Calculations with SevenNet-l3i5 in SevenNet 0.13.0 are used to find the strain along [001] under uniaxial stress at which the density of Nb6CoCu (Pm-3) equals 8.429 g/cm³ to within 0.004 g/cm³. The available settings are limited to -1.6, -0.8, 0, +0.8 and +1.6 %, and no runs are possible in between.

The initial calculation is made at +1.6 % and returns 8.363 g/cm³. Status: the value is too low. It is known that stretching a crystal usually lowers its density. Setting 0 % lies on the side this indicates, and its result is 8.407 g/cm³.

A straight line through the two latest points meets the target near -0.80 %, so -0.8 % is chosen. Result: 8.428 g/cm³. The search ends here, since the result is close enough to the target. Total: three runs.